# Adjusting the biaxial strain in the (001) plane to reach a required strain normal to the plane of MoSi2 (I4/mmm)

For MoSi2 (I4/mmm), the biaxial strain in the (001) plane is sought at which the strain normal to the plane comes to -0.768 % (within 0.090 %). Calculations with optB88-vdW in VASP 6.6.1 were used for this. The available settings are limited to -2.4, -1.2, +1.2 and +2.4 %.

The initial run was done at +1.2 % and yields -0.398 %.

The value so far is too high. Since a crystal that is stretched in a plane usually gets thinner across it, the next run uses +2.4 %, which gives -0.757 %. This falls within the tolerance, so the search is complete after two runs.